The aim is to determine the strain along [010] under uniaxial stress at which the minimum direct gap of Al2Ga4As3P3 (Cm) reaches 1.69 eV to within 0.01 eV. The question is addressed through calculations with mBJ in VASP 6.6.1. The crystal structures used in these calculations had previously been relaxed with PBE. Runs were possible at 0, +1, +2 and +3 % only, and the discussion below is confined to these settings.

A first run is made at 0 %, yielding 1.84 eV.

With the initial run placed at the end of the range and its result lying above the target, every remaining candidate setting lies on a single side. Of these, +1 % is taken next, and it gives 1.78 eV.

Proceeding in the same direction, as the last step was insufficient, the next run at +2 % yields 1.69 eV.

As this value is within the tolerance of the target, the search is concluded, having required three runs in total.